## The biaxial strain in the (0001) plane at which NbMoSe4 (P-6m2) reaches a target in-plane stress

This entry records a search for the biaxial strain in the (0001) plane that brings the in-plane stress of NbMoSe4 (P-6m2) to 2.3 GPa, with a tolerance of 0.3 GPa. Each run uses rev-vdW-DF2 in Quantum ESPRESSO. Results can only be obtained for -1.5, -0.75, +0.75 and +1.5 %.

The initial calculation, at −1.5 %, returns −3.1 GPa.

At this stage the result is too low. It is known that more stretching needs more tensile stress, so the search moved to −0.75 %, which gave −1.5 GPa.

The last two runs, joined by a straight line, reach the target at approximately +1.03 %. The next run is therefore at +0.75 %, which gives 1.4 GPa.

A linear estimate from the last two runs puts the target at roughly +1.22 %. The closest setting available is +1.5 %, and it gives 2.8 GPa.

Neither +0.75 % nor +1.5 % gives a result within the tolerance, although the target, 2.3 GPa, lies between them. The closer of the pair is +1.5 %, at 2.8 GPa. Interpolating linearly between them gives an estimate of about +1.23 %.